### Search over biaxial strain in the (0001) plane for the strain normal to the plane of Fe4Si3Ge (R3)

The question was at which biaxial strain in the (0001) plane the strain normal to the plane of Fe4Si3Ge (R3) reached -0.623 %, within 0.100 %. It was answered with PBEsol calculations in VASP. Runs were available for -2, -1, +1 and +2 %, and only for these.

The first run, at -2 %, gave 1.324 %.

The result up to this point was too high, and a crystal that is stretched in a plane usually gets thinner across it. The search accordingly moved to +1 %, where the value was -0.602 %. Since this met the target within the tolerance, the search was complete after two runs.